**Finding a crystal with a target mean nearest-neighbour distance among crystals that contain gallium**

To find which of 10 crystals that contain gallium has a mean nearest-neighbour distance of 2.49 Å, within 0.02 Å, we run PET-MAD-S 1.6+D3(BJ) calculations in UPET on one candidate at a time. For guidance we use the mean atomic mass, which is known for all candidates:

```
candidate	mean atomic mass (u)
GaIn3O6 (R3)	51.02
Al2GaAs2P (Cm)	50.75
GaInAsP (Pmc2_1)	72.61
Al2Ga2BiAs3 (Pm)	78.39
Al3GaO6 (Cm)	24.67
Ga3In2As4P (R3m)	76.95
Ga3SeS2 (C2/m)	58.71
GaIn5P6 (P-4m2)	69.14
ScAl2Ga3N6 (P3m1)	32.68
AlGa2In3P6 (P3m1)	58.06
```

In earlier results for crystals that contain gallium, the mean nearest-neighbour distance mostly rises with the mean atomic mass, so a higher mean atomic mass points to a larger mean nearest-neighbour distance. This guides our choice.

Candidate one is Al3GaO6, and its mean nearest-neighbour distance is 1.79 Å.

Too low. We pick a crystal with a higher mean atomic mass, GaInAsP (72.61 u), and get 2.43 Å.

A straight line through the last two results puts the target at a mean atomic mass of about 77.10 u. Of the crystals left, Ga3In2As4P (76.95 u) comes nearest, and it gives 2.45 Å.

That is too low, so the next crystal should have a higher mean atomic mass: Al2Ga2BiAs3, with 78.39 u. It gives 2.49 Å.

That is close enough to the target of 2.49 Å, so this crystal is the answer.